## Screening crystals of four elements for a specified maximum zone-centre phonon frequency without LO shift

The aim here is to identify, among 11 crystals of four elements, a crystal whose maximum zone-centre phonon frequency without LO shift equals 708.43 cm⁻¹ within 20.00 cm⁻¹. Candidates are calculated one after another with PBEsol in the unnamed code. The table below lists the mean nearest-neighbour distance of each candidate, taken from earlier calculations.

| candidate | structure | mean nearest-neighbour distance (Å) |
|---|---|---|
| AlGa3PN3 | Cm | 2.007 |
| HfTa2SiC4 | P3m1 | 2.005 |
| AlGa2In2As5 | R3m | 2.486 |
| GaAgPtRu | F-43m | 2.671 |
| Cu2B2Te3S | C2 | 2.146 |
| CuSiAsS | R3m | 2.216 |
| Sr2HfTaO6 | P4/mmm | 2.182 |
| AlSbAsN | R3m | 2.161 |
| LaNiBP | P4/nmm | 2.219 |
| La2ZrPbO6 | R-3 | 2.191 |
| GaHgSbTe | R3m | 2.677 |

Among crystals of four elements, a larger mean nearest-neighbour distance has in earlier results mostly gone together with a lower maximum zone-centre phonon frequency without LO shift. The search draws on this tendency.

1. The search begins with CuSiAsS, whose maximum zone-centre phonon frequency without LO shift is calculated to be 547.57 cm⁻¹.
2. Since the value falls short of the target, the next candidate should have a smaller mean nearest-neighbour distance. The choice falls on AlGa3PN3 (2.007 Å), which gives 591.96 cm⁻¹.
3. The result lies below the target. A candidate with a smaller mean nearest-neighbour distance is therefore selected, namely HfTa2SiC4, at 2.005 Å, and its calculation yields 699.35 cm⁻¹.

This crystal is therefore the one sought, and the search ends.